## Determination of the share of Ge replaced by C at which Si3Ge3N8 (Pm) attains a prescribed volume per atom

The aim is to find the share of Ge replaced by C that brings the volume per atom of Si3Ge3N8 (Pm) to 10.356 Å³, within 0.200 Å³. This is done by a sequence of calculations with r2SCAN in VASP. The settings open to calculation are restricted to 0, 33.3, 66.7 and 100 %.

A value of 9.256 Å³ results from the first run, at 66.7 %.
This falls short of the target, but one run alone does not reveal how the value responds to the setting. A second run at 0 % gives 11.351 Å³.
If the last two runs are joined by a straight line, the target is reached at about 32 %. The nearest setting that can be used is 33.3 %, where the value is 10.304 Å³.
This value lies within the tolerance of the target, so the search is concluded after three runs.